To find a volume per atom of 15.9 Å³, within 0.3 Å³, among 11 crystals that contain germanium, I ran PBEsol calculations in VASP for one candidate after another. The mean atomic mass is already known for all candidates:

| candidate | structure | mean atomic mass (u) |
|---|---|---|
| Ge2Sn2SeS3 | Pm | 70 |
| LuTiGe | P4/nmm | 98 |
| LiLaCu4Ge4 | P4mm | 69 |
| La2SiGeO7 | Cm | 45 |
| GeSeO | P2_13 | 56 |
| Si5Ge2C3 | P3m1 | 32 |
| ZnAl2GeO6 | P-6m2 | 29 |
| Ta2W2Si7Ge | Imm2 | 83 |
| CaLi2GeO4 | I-42m | 24 |
| ZrTaSiGe | Pm | 93 |
| TiGe | R-3m | 60 |

Earlier results for crystals that contain germanium show that those with a higher mean atomic mass mostly also have a larger volume per atom, and this is used to guide the choice of candidates.

The first candidate is CaLi2GeO4, with a calculated volume per atom of 10.8 Å³. Too low, so TiGe was next, as its mean atomic mass of 60 u is higher. The result was 15.8 Å³. The result agrees with 15.9 Å³, which identifies this crystal as the one sought.